The question was at which biaxial strain in the (0001) plane the band gap of ZrS2 (CdI2 type) would be 0.714 eV, with a tolerance of 0.004 eV. It was answered by runs with PBE+D3(BJ) in VASP. The available settings were limited to 0, +0.5, +1 and +1.5 %, and no runs were made at other values.

The search began at 0 %, where the calculation gave 0.654 eV. The value from the first run was too low, and that run had already used a setting at the limit of the range. This left settings on one side only. The run with +0.5 % gave 0.683 eV.

A straight line through the last two runs reached the target at about +1.03 %. The nearest available setting, +1 %, gave 0.711 eV. The result lay within the tolerance around the target of 0.714 eV, so no further run was made.